We look for a crystal with a mean nearest-neighbour distance of 2.528 Å, within 0.010 Å. There are 12 crystals of space group Pmc2_1 to choose from. Each candidate is calculated on its own, with Stillinger-Weber in LAMMPS 22 Jul 2025. The table below lists the known mean atomic mass of each candidate.

```
candidate  mean atomic mass (u)
Hg2TeSe                   151.9
ZnCdTe2                   108.2
CdZnS2                     60.5
ZnHgS2                     82.5
ZnCd3Se4                   89.8
ZnCdSe2                    83.9
Zn2TeSe                    84.3
Cd2SeS                     84.0
HgCdTe2                   142.1
ZnCdSeS                    72.2
CdHgS2                     94.3
Zn2SeS                     60.4
```

This rule holds for crystals of space group Pmc2_1 in earlier results: if the mean atomic mass is higher, the mean nearest-neighbour distance is mostly larger too. It guides the search. We start with HgCdTe2. Its mean nearest-neighbour distance comes out as 2.799 Å. This is too high. So we pick a crystal with a lower mean atomic mass: ZnHgS2, with 82.5 u. It gives 2.392 Å. From the last two points, a straight line suggests a mean atomic mass near 102.4 u. We take ZnCdTe2, which has 108.2 u. The result is 2.685 Å. A straight line through the last two results reaches the target at a mean atomic mass of about 94.4 u. The nearest remaining candidate is CdHgS2, with 94.3 u. We get 2.529 Å. This value is close enough to 2.528 Å. We have found our crystal.